Candidates: 9 crystals that contain tantalum. The maximum zone-centre phonon frequency without LO shift of each is calculated in turn with PET-MAD-S 1.6 in UPET 0.3.1 until one reaches 162.36 cm⁻¹ within 20.00 cm⁻¹. The table below gives the mean atomic mass of every candidate, which is known beforehand.

```
candidate	mean atomic mass (u)
Ta2NbW5 (I4/mmm)	171.75
Ta5W3 (P2/m)	182.03
TaCu2W (Heusler)	122.97
TaWN (P3m1)	126.27
HfTa5C6 (P-3m1)	96.28
Ta2WCN2 (P-6m2)	97.63
ZrTaSiGe (Pm)	93.22
Ta2NbAl12W (Pmmm)	60.15
Ta2Cl (C2/m)	132.45
```

The choice of candidate follows a trend seen in earlier results for crystals that contain tantalum. There, a higher mean atomic mass mostly comes with a lower maximum zone-centre phonon frequency without LO shift.

HfTa5C6 is calculated first. Its maximum zone-centre phonon frequency without LO shift is 649.63 cm⁻¹.

Since the value exceeds the target, Ta5W3 is chosen next for its higher mean atomic mass of 182.03 u. Result: 157.40 cm⁻¹.

This crystal satisfies the requirement, so no further candidates are checked. Total: two runs.